For 11 crystals of space group P4/mmm, the question is which one has a volume per atom of 8.71 Å³ within 2.00 Å³. Runs use PBEsol with VASP, one crystal at a time. Known values of mean atomic mass for all candidates:

```json
[
  {"candidate": "BAsCl6", "mean atomic mass (u)": 37.3},
  {"candidate": "ScTlBr4", "mean atomic mass (u)": 94.8},
  {"candidate": "LiAuO4", "mean atomic mass (u)": 44.7},
  {"candidate": "Ba", "mean atomic mass (u)": 137.3},
  {"candidate": "MgBH5", "mean atomic mass (u)": 5.7},
  {"candidate": "SrZrO3", "mean atomic mass (u)": 45.4},
  {"candidate": "Si3Br", "mean atomic mass (u)": 41.0},
  {"candidate": "BaSrI4", "mean atomic mass (u)": 122.1},
  {"candidate": "AlBH6", "mean atomic mass (u)": 5.5},
  {"candidate": "LuMgH5", "mean atomic mass (u)": 29.2},
  {"candidate": "LaAl2Ru2Si", "mean atomic mass (u)": 70.5}
]
```

Among crystals of space group P4/mmm, a higher mean atomic mass has mostly gone with a larger volume per atom in earlier results. The choice of the next candidate relies on this, within crystals of space group P4/mmm only.

The search begins with SrZrO3, whose volume per atom comes out at 14.26 Å³. The next candidate, LuMgH5, has a lower mean atomic mass of 29.2 u and gives 8.17 Å³. The value lies within the tolerance, so this crystal is the answer to the search.